Choosing among crystals of space group C2/c by mean nearest-neighbour distance

Exercise: which of 10 crystals of space group C2/c has a mean nearest-neighbour distance of 1.79 Å, within 0.01 Å? The mean nearest-neighbour distance is calculated with SevenNet-0 in SevenNet, one candidate at a time. Each candidate comes with a known mean atomic mass, shown in the table.

| candidate | mean atomic mass (u) |
|---|---|
| SiO2 | 20.03 |
| GeO2 | 34.88 |
| YScSi2O7 | 27.46 |
| FeSO4F | 24.41 |
| ZnSi2SnO6 | 33.63 |
| Sc3InN4 | 38.21 |
| Fe4B3 | 36.54 |
| CO2 | 14.67 |
| AgAsO3 | 46.16 |
| SnO2 | 50.24 |

Earlier results for crystals of space group C2/c show that those with a higher mean atomic mass mostly have a larger mean nearest-neighbour distance. We use this to choose the next candidate.

For CO2, the first candidate, we get 1.38 Å. The value falls short of the target. Next is ZnSi2SnO6, with a higher mean atomic mass, namely 33.63 u. The calculation gives 1.72 Å. Fit a straight line to the last two results. The target then lies at a mean atomic mass of roughly 37.53 u. So we take Sc3InN4, whose mean atomic mass is 38.21 u. It gives 2.25 Å. Draw a straight line through the last two points. It meets the target near a mean atomic mass of 34.23 u. The closest remaining candidate is GeO2 (34.88 u). The result is 1.75 Å. A linear estimate from the last two results gives a mean atomic mass of about 35.15 u. Among the crystals left, Fe4B3 is nearest, at 36.54 u. There we get 1.98 Å. After five runs, the search ends without a match for 1.79 Å. The mean atomic mass we need lies between 34.88 u and 36.54 u. This follows from the results and the rule that guided the search. No untried candidate lies in that window. The closest value we found was 1.75 Å, for GeO2.